Crystals that contain cobalt screened by shear modulus

Goal: a shear modulus of 44.54 GPa, with a tolerance of 2.00 GPa. Candidates: 12 crystals that contain cobalt. Method: SevenNet-l3i5 in SevenNet 0.13.0, one crystal per run.

Below, the volume per atom of each candidate, taken from earlier calculations.

| candidate | volume per atom (Å³) |
|---|---|
| FeCoNi2 (Pmmm) | 11.02 |
| Nb2CoNiSi2 (R-3m) | 15.50 |
| CoNiIrMo (Pmmm) | 12.84 |
| Co2NiPtSi8 (R3m) | 13.65 |
| TiCoSi4 (Amm2) | 13.33 |
| ZrNb2Co7Mo3 (R3m) | 13.42 |
| Sc2Zn4CoPb4 (Pmm2) | 21.09 |
| Li4VMnCo2P4 (I-42m) | 13.79 |
| MnCoPd3Pt3 (Pmm2) | 14.98 |
| NbVCo3Cu3 (P-4m2) | 12.04 |
| AlCoCuIr (P3m1) | 13.02 |
| Co2Pt3Si10 (I4/mmm) | 14.70 |

For crystals that contain cobalt, a larger volume per atom has mostly come with a lower shear modulus in earlier results, and the choice uses this.

To begin, MnCoPd3Pt3 was calculated. It gives 74.75 GPa. The last result is above the target, so the search moves to a larger volume per atom. Nb2CoNiSi2, with 15.50 Å³, gives 44.11 GPa. That matches 44.54 GPa within the tolerance, so this is the crystal.